For Si7Ge8C (Cm), the density is to be brought to 4.13 g/cm³ within 0.01 g/cm³ by choosing the pressure. Runs use MACE-MPA-0 in MACE. The choice is restricted to 0, 2, 4 and 6 GPa.

The search begins at 0 GPa, which gives 4.03 g/cm³.

The value so far is too low. Since pressure raises the density, the next setting is 2 GPa, on the side this points to. It gives 4.13 g/cm³.

That is within the tolerance, so the search ends here.